### A search over the strain along [001] under uniaxial stress for a target volume per atom in Hf2TiWO8 (Cmm2)

The aim is a volume per atom of 11.572 Å³ for Hf2TiWO8 (Cmm2), within 0.007 Å³, by changing the strain along [001] under uniaxial stress. Each setting was calculated with PBEsol, using VASP 6.6.1. Since the calculations can only be done at -3.6, -2.4, -1.2 and 0 %, the question really comes down to which of these settings gets closest.

The first run, at 0 %, gives 11.617 Å³. The current result is too high, and stretching a crystal usually gives it more volume. Putting those two together, the next setting to try was -2.4 %. It gave 11.526 Å³. A straight line through the last two runs reaches the target at about -1.2 %. The nearest setting available is -1.2 %, which gives 11.573 Å³. This is close enough to the target of 11.572 Å³, and the search ends after three runs.

For reference, here is every run in the order it was done.

```json
[
  {"strain (%)": 0, "volume per atom (Å³)": 11.617},
  {"strain (%)": -2.4, "volume per atom (Å³)": 11.526},
  {"strain (%)": -1.2, "volume per atom (Å³)": 11.573}
]
```